Which biaxial strain in the (100) plane gives ZrSiO4 (I4_1/amd) the wanted density

For ZrSiO4 (I4_1/amd), we vary the biaxial strain in the (100) plane and calculate the density with rigid-ion Morse in LAMMPS until it meets 4.61 g/cm³, within 0.01 g/cm³. Our setup supports runs at 0, +0.5, +1 and +1.5 % only.

A first run at 0 % returns 4.65 g/cm³. The current result is too high, and stretching a crystal usually lowers its density. The next run therefore uses +0.5 % and yields 4.61 g/cm³. This value falls within the tolerance, and the search concludes.